## Finding the biaxial strain in the (001) plane that gives AlGa2As2P (Cm) a set density

At which biaxial strain in the (001) plane does the density of AlGa2As2P (Cm) come to 4.33 g/cm³, within 0.01 g/cm³? We find out with GFN1-xTB in tblite 0.8.0. We restrict the search to the settings we can compute, which are -2, -1, 0, +1 and +2 %.

We begin with 0 %. This gives 4.23 g/cm³. Physics points the way here: stretching a crystal usually lowers its density. With the value too low, we pick −2 %. The result is 4.33 g/cm³. The result is within the tolerance, so no further run is needed.